# Target estimated Vickers hardness within crystals that contain arsenic: candidate search

The estimated Vickers hardness is calculated with PBE in VASP for one candidate at a time, until one of 8 crystals that contain arsenic gives 13 GPa within 1 GPa.

The table below lists the bulk modulus of every candidate, as obtained in earlier calculations.

```
candidate    structure  bulk modulus (GPa)
Al2InAs3          P3m1                60.4
AlGa2As2P         Imm2                68.2
BAs           wurtzite               132.3
Ga5SbAs2P2         R3m                60.9
Ga3SbAsP            Cm                58.0
Ga4SbAsP2        P-42m                62.5
AlB2AsP2          P3m1               110.8
AlGaIn2AsP3         Cm                65.4
```

For crystals that contain arsenic, earlier calculations indicate that the estimated Vickers hardness is mostly higher where the bulk modulus is higher. Candidates are selected with this in mind.

For Al2InAs3, the first candidate, the estimated Vickers hardness comes out as 5 GPa. This is too low, so a crystal with a higher bulk modulus is taken next: AlB2AsP2, with 110.8 GPa. It gives 13 GPa. This matches 13 GPa within the tolerance, so the search is concluded with this crystal.